Goal: a formation energy of -0.54 eV/atom, within 0.05 eV/atom, among 13 crystals that contain zinc. Method: PBE in SIESTA, applied to one candidate after another.

Earlier calculations give the mean nearest-neighbour distance of each candidate. The table lists these values.

```
candidate,mean nearest-neighbour distance (Å)
ZnCdHgS3 (P3m1),2.4771
Zn2TeSe (R-3m),2.7632
ZnInNiSb (P3m1),2.6020
Zn2AlGa2InO8 (C2/m),1.9965
Zn3Cd2HgS6 (P1),2.4236
Na2MnZnO4 (P-6m2),1.9745
Ti6ZnSn (P-6m2),2.8914
ZnCoO2 (R-3m),2.1409
V4ZnC3 (P6_3/mmc),2.1213
ZnGeO3 (R3c),1.9304
MgZn5Pb2Te8 (P3m1),2.7752
Zn5Cd3S8 (P3m1),2.3952
ZnRh2O4 (spinel),2.0439
```

We know something from earlier results. In crystals that contain zinc, the formation energy is mostly higher when the mean nearest-neighbour distance is larger. The search uses this. The first candidate is ZnCoO2. Its formation energy comes out as -1.03 eV/atom. Below the target, so we move to a larger mean nearest-neighbour distance. Zn3Cd2HgS6 (2.4236 Å) yields -0.69 eV/atom. The linear estimate from the last two results is a mean nearest-neighbour distance of about 2.5483 Å. Among the remaining candidates, ZnInNiSb is nearest, with 2.6020 Å. The result is -0.07 eV/atom. Drawing a straight line through the last two results gives about 2.4668 Å for the mean nearest-neighbour distance. Of those left, ZnCdHgS3 (2.4771 Å) is nearest: -0.59 eV/atom. This is the crystal we wanted. No further candidates are needed.